Among 13 crystals of space group Pmm2, the aim is to find one whose Young's modulus equals 197 GPa to within 6 GPa. Candidates are calculated one after another with SevenNet-l3i5 in SevenNet.

Earlier calculations provide the volume per atom for all candidates. These values are collected below.

| candidate | volume per atom (Å³) |
|---|---|
| Pt4PbBi2Sb | 23.015 |
| Al2In2Sb3P | 30.409 |
| Si7C | 17.701 |
| AlCu6Si | 12.218 |
| TaMoC2 | 10.927 |
| AlCu6Ge | 12.583 |
| Al3BAs2P2 | 19.307 |
| NiAg2Sn | 17.148 |
| MnFe2Co5Pd4 | 12.869 |
| AlCu6Sn | 13.390 |
| BaHf2PbO6 | 14.727 |
| In2Ni6BiSb | 16.276 |
| Sr2ZrSnO6 | 14.384 |

Among crystals of space group Pmm2, a larger volume per atom mostly goes with a smaller value of Young's modulus, according to earlier results. The search makes use of this.

The search starts with Pt4PbBi2Sb, whose Young's modulus comes out as 72 GPa.

Because the result is too low, BaHf2PbO6 is calculated next. Its volume per atom of 14.727 Å³ is smaller, and it yields 194 GPa.

The crystal therefore meets the requirement, and no further candidate is examined.